Selection of crystals of space group P-3m1 by minimum direct gap

Among 10 crystals of space group P-3m1, a crystal with a minimum direct gap of 2.610 eV within 0.090 eV is sought. The minimum direct gap is obtained for one candidate after another from PBE calculations in GPAW 26.7.0. The table below lists the formation energy of each candidate, as known from earlier calculations.

| candidate | formation energy (eV/atom) |
|---|---|
| HgSnPb4S6 | -0.431 |
| K3Cr2AgO8 | -1.778 |
| Ti2SnPb3O9 | -1.952 |
| NaLiCu2Te2 | -0.510 |
| Ba2SrSn3O9 | -2.166 |
| MgZn2N2 | -0.149 |
| RbLiCu2Te2 | -0.560 |
| Sr3Ti2SnO9 | -2.802 |
| Sc2InN3 | -1.136 |
| KLiCu2Te2 | -0.566 |

Earlier results for crystals of space group P-3m1 show that those with a higher formation energy mostly have a smaller minimum direct gap. This guides the choice of the next candidate.

1. For NaLiCu2Te2, the first candidate, the calculated minimum direct gap is 0.821 eV.
2. With the result too low, a candidate with a lower formation energy is selected, namely Ti2SnPb3O9 at -1.952 eV/atom. It yields 2.551 eV.

This is the crystal in question, and no further candidates are examined.